# Searching among films with (110) faces for a given density of states near the Fermi level

Calculations with PBE in CP2K are used to find which of 11 films with (110) faces has a density of states near the Fermi level of 0.794 states/eV per atom, within 0.040 states/eV per atom. They are made for one candidate at a time. The following table gives, for each candidate, the mean nearest-neighbour distance obtained in earlier calculations.

| candidate | crystal structure | film | mean nearest-neighbour distance (Å) |
|---|---|---|---|
| Nb(110) | bcc | 18.7 Å | 2.8290 |
| ZrN(110) | rock salt | 4.8 Å | 2.2367 |
| Pd(110) | fcc | 12.5 Å | 2.7527 |
| NiPtSi2(110) | P4mm | 4.6 Å | 2.3613 |
| W(110) | bcc | 6.7 Å | 2.6931 |
| HfTa2C3(110) | – | 9 Å, Hf at the surface | 2.1776 |
| NbO(110) | – | 8 Å, Nb at the surface | 2.0709 |
| AlRu(110) | CsCl type | 6.3 Å | 2.5837 |
| TiTaRu2(110) | P4/mmm | 4.4 Å | 2.5643 |
| NbC(110) | zinc blende | 8.6 Å | 2.0430 |
| AlNi(110) | – | 8 Å, Al at the surface | 2.4511 |

In earlier results for films with (110) faces, the crystals whose mean nearest-neighbour distance is larger mostly have a density of states near the Fermi level that is higher. This trend guides the choice. First we calculate Nb(110), which gives 1.410 states/eV per atom. To bring the value down, we move to a smaller mean nearest-neighbour distance and take TiTaRu2(110), at 2.5643 Å. The calculation gives 0.772 states/eV per atom. Since the result is within the tolerance, the search has found its crystal.